# Tuning the minimum optical phonon frequency of TiSi (Cmmm) by biaxial strain in the (001) plane

The question is at which biaxial strain in the (001) plane the minimum optical phonon frequency of TiSi (Cmmm) reaches 126.6 cm⁻¹, within 0.5 cm⁻¹. Calculations with PBE in VASP answer it. Runs are available only at -1.5, 0, +1.5 and +3 %.

The search starts at +3 %. The result is 124.7 cm⁻¹. The starting setting was the most extreme one available. Its value fell short of the target. Settings on the far side do not exist, so the search moved the other way. With 0 %, the value is 132.0 cm⁻¹. The runs at 0 % and +3 % lie on either side of the target. The next setting, +1.5 %, lies between them. The result is 126.6 cm⁻¹. This is within the tolerance of the target, so the search stops.